The goal is a band gap of 2.81 eV for CdS (zinc blende), with a tolerance of 0.01 eV. We vary the pressure and calculate each case with PBE0 in PySCF. These results rest on structures relaxed with PBEsol, which is another method than the one used here. Runs can only be made at 0, 2, 4, 6 and 8 GPa.

We start at 0 GPa. The result is 2.61 eV. The opening run, at one extreme of the settings, fell short of the target. Because of this, only settings on one side are left. We try 4 GPa next and obtain 2.75 eV. Drawing a straight line through the last two results, we expect the target near 5.7 GPa. We run at 6 GPa, the closest setting available, and obtain 2.81 eV. The result lies within the tolerance, so no further runs are needed.